The task is to find the pressure at which TiNbCl6 (Fm-3m) has a mean nearest-neighbour distance of 2.3796 Å, to within 0.0030 Å. The calculations use AM05 in VASP. Our choice is restricted to 0, 1, 2 and 4 GPa, because these are the only settings at which a run can be done.

We start at 1 GPa and obtain 2.3660 Å.

The current value is too low, and since pressure usually brings the atoms closer together, we choose 0 GPa for the next run. It yields 2.3812 Å.

Since this lies within the tolerance, we stop here.

If we interpolate between the runs, the value of exactly 2.3796 Å falls at about 0.11 GPa.